Calculations with AM05 in SIESTA determine at which biaxial strain in the (0001) plane the mean nearest-neighbour distance of ZrHfCN (P-6m2) reaches 2.240 Å, to within 0.002 Å. Calculations are available only at -3, -2, -1 and 0 %.

A first calculation at 0 % returns 2.272 Å. It is known that stretching a crystal usually moves its atoms apart. The value so far is too high, so the search continues with -1 %, which yields 2.261 Å. The linear estimate from the last two runs is about -2.9 %. The closest setting available is -3 %, which gives 2.240 Å. The result lies close enough to 2.240 Å, within the tolerance, and the search is complete.